Among 16 crystals that contain gold, which one has a maximum zone-centre phonon frequency without LO shift of 421.67 cm⁻¹, to within 10.00 cm⁻¹? Candidates are calculated one after the other with AM05 in SIESTA 5.4.2. For all candidates, the mean atomic mass is available in advance. The values are as follows.

| candidate | structure | mean atomic mass (u) |
|---|---|---|
| Cd2NiAuPb2 | F222 | 149.15 |
| AlAu2 | I4/mmm | 140.31 |
| Al5AuS8 | F-43m | 42.03 |
| Cd2AuPtPb2 | F222 | 171.88 |
| In2Au | antifluorite | 142.20 |
| ZnAu | CsCl type | 131.18 |
| Cd2AgAuPb2 | F222 | 157.34 |
| Cu3Au | Cu3Au type | 96.90 |
| YCdAu2 | Heusler | 148.81 |
| AlGaAu2S4 | I-4 | 77.36 |
| NaAu2 | P6/mmm | 138.98 |
| TiAu4 | I4/m | 167.15 |
| AgAu3O2 | R-3m | 121.80 |
| YInAu2 | Heusler | 149.42 |
| YTlAu2 | Heusler | 171.81 |
| InCd2AuSe4 | I-42m | 106.56 |

Among crystals that contain gold, a higher mean atomic mass has mostly been found together with a lower maximum zone-centre phonon frequency without LO shift in earlier results, and the search is directed accordingly.

The first calculation is carried out for YCdAu2 and yields a maximum zone-centre phonon frequency without LO shift of 170.42 cm⁻¹. This is too low, so a crystal with a lower mean atomic mass is chosen next: AlGaAu2S4, with a mean atomic mass of 77.36 u. It gives 425.25 cm⁻¹. With this result the search is complete after two runs. The crystal matches 421.67 cm⁻¹ within the tolerance.